Suppose we need a crystal with a net spin moment per atom of 0.10 μB, within 0.02 μB, from a set of 8 films that contain cobalt. Calculations with optB88-vdW in SIESTA are done for one candidate after another.

The table below lists the density of states near the Fermi level of each candidate, taken from earlier calculations.

| candidate | crystal structure | film | DOS within 0.2 eV of the Fermi level (states/eV per atom) |
|---|---|---|---|
| CoNiCu(110) | Imm2 | 10.1 Å | 1.179 |
| Co10B3C2(101) | – | 8 Å, C at the surface | 1.183 |
| Co3W2Si4(111) | – | 9 Å, W at the surface | 0.556 |
| Fe2Co3Si4(111) | – | 9 Å, Fe at the surface | 0.375 |
| Co10B3P2(101) | – | 8 Å, P at the surface | 1.031 |
| TiCoCu(001) | – | 9 Å, Co at the surface | 0.973 |
| CoNi(10-10) | R-3m | 4.9 Å | 1.441 |
| Co2B(101) | – | 8 Å, B at the surface | 1.221 |

Since earlier results for films that contain cobalt show that a higher density of states near the Fermi level mostly goes with a larger net spin moment per atom, this trend serves as a guide in the search. The search opens with Co10B3C2(101), whose net spin moment per atom is 0.65 μB. The result is too high. Following the rule of thumb, we pick Co3W2Si4(111), which has a lower density of states near the Fermi level of 0.556 states/eV per atom, and obtain 0.10 μB. The result agrees with 0.10 μB within the tolerance, so this is the crystal that was sought.